Which of 10 crystals that contain sulfur had a minimum direct gap of 2.387 eV, to within 0.090 eV, was determined by calculating one candidate at a time with PBE0@PBE in GPAW. Before these calculations, all structures had been relaxed using PBEsol.

Each candidate was listed with its mean atomic mass, which was known beforehand.

| candidate | structure | mean atomic mass (u) |
|---|---|---|
| MgZnHgS3 | P3m1 | 64 |
| BaHfS3 | P3m1 | 82 |
| NaLiS | P4/nmm | 21 |
| Zn2Cd2Te3S | Cm | 96 |
| ZrHfS4 | Pc | 66 |
| PtS | P4_2/mmc | 114 |
| LiSiBS4 | I-4 | 25 |
| AlGaIn2S6 | R3 | 52 |
| Ir2SbAsS2 | P2_1 | 108 |
| Li4SO | P-43m | 13 |

Among crystals that contain sulfur, a higher mean atomic mass had mostly gone with a smaller minimum direct gap in earlier results, and the candidates were chosen accordingly. The search started with AlGaIn2S6, for which the result was 2.801 eV. The result exceeded the target, and ZrHfS4, whose mean atomic mass was 66 u, was chosen for its higher mean atomic mass. It gave 2.691 eV. A linear estimate from the last two results placed the target near a mean atomic mass of 105 u. The closest remaining candidate was Ir2SbAsS2, at 108 u, which gave 3.068 eV. With Ir2SbAsS2, the result went the wrong way despite the rule of thumb, which showed that the mean atomic mass alone did not settle the matter. The search was continued. A result that high called for a higher mean atomic mass. The next candidate, PtS, with a mean atomic mass of 114 u, gave 2.415 eV. This was the crystal that had been looked for, and the search ended.